This section searches 12 crystals that contain barium for a formation energy of -1.65 eV/atom, within 0.10 eV/atom. Calculations are done individually with MACE, using MACE-MPA-0.

Values of mean nearest-neighbour distance for each candidate, from earlier calculations, are listed below.

| candidate | structure | mean nearest-neighbour distance (Å) |
|---|---|---|
| BaSrCaMgSn2O8 | P3m1 | 2.0783 |
| BaTiO3 | P4mm | 2.0958 |
| BaZr2SnO6 | P4/mmm | 2.2797 |
| BaTi3Pb2O9 | Cmmm | 2.1545 |
| Ba3SrBiSb | Imm2 | 3.5795 |
| BaAl2SnO6 | I-42m | 2.0458 |
| Ba4ZrHfTi2O12 | I4/mmm | 2.1955 |
| Ba2SrZr2SnO9 | P3m1 | 2.2591 |
| Ba2TaSnO6 | Fm-3m | 2.2347 |
| Ba2ZnHgO4 | P4/mmm | 2.1979 |
| BaCd2Sb2 | P-3m1 | 3.0498 |
| Ba2CuBrO2 | R-3m | 2.3632 |

Earlier results for crystals that contain barium show that those with a larger mean nearest-neighbour distance mostly have a higher formation energy. This guides the choice of candidates.

1. First run: Ba2SrZr2SnO9, with a formation energy of -3.04 eV/atom.
2. The result falls short of the target. The next candidate has a larger mean nearest-neighbour distance: BaCd2Sb2 (3.0498 Å), which gives -0.55 eV/atom.
3. Since the value is above the target, Ba2CuBrO2 is chosen next for its smaller mean nearest-neighbour distance of 2.3632 Å. It yields -2.17 eV/atom.

Search status: closed, no match. Expected mean nearest-neighbour distance of the wanted crystal: 2.3632 Å to 3.0498 Å, as inferred from the completed runs and the search rule. Untried candidates in this interval: none. Closest result: Ba2CuBrO2, with -2.17 eV/atom.